### Finding, among crystals that contain aluminium, a crystal that meets a required density

We seek, among 11 crystals that contain aluminium, a crystal with a density of 3.51 g/cm³ to within 0.30 g/cm³. Each candidate is calculated in turn with PBEsol, using Quantum ESPRESSO.

For guidance we have the mean atomic mass of each candidate, which is known in advance and given in the following table.

| candidate | mean atomic mass (u) |
|---|---|
| Y2AlGaN4 (R3m) | 41.3 |
| HfAlCoCu (Pmm2) | 82.0 |
| Al3AsP2O12 (C2) | 22.8 |
| Al4CoNiRu2 (R-3m) | 53.5 |
| Ti3AlC (Pm-3m) | 36.5 |
| Al3B2AsP4 (R3m) | 30.1 |
| AlGa2InS6 (R3) | 47.4 |
| AlCuIr2 (P4/mmm) | 118.7 |
| ZnAlGaSe4 (I-4) | 68.3 |
| ZrHfAlPt (F-43m) | 122.9 |
| LiAlGe (half-Heusler) | 35.5 |

The candidates are chosen with a rule drawn from earlier results for crystals that contain aluminium, in which those with a higher mean atomic mass have mostly shown a higher density.

The first candidate is Al4CoNiRu2, whose density comes out as 7.20 g/cm³.

Since the result exceeds the target, we turn to a lower mean atomic mass and take Al3AsP2O12, with 22.8 u, which gives 2.82 g/cm³.

A linear estimate through the last two points gives a mean atomic mass of about 27.6 u for the target. The remaining candidate closest to this is Al3B2AsP4, with 30.1 u, and the calculation gives 2.91 g/cm³.

To raise the result, a crystal with a higher mean atomic mass is chosen, namely LiAlGe at 35.5 u, and it yields 3.36 g/cm³.

That agrees with 3.51 g/cm³ within the tolerance, so this crystal is the one we were looking for.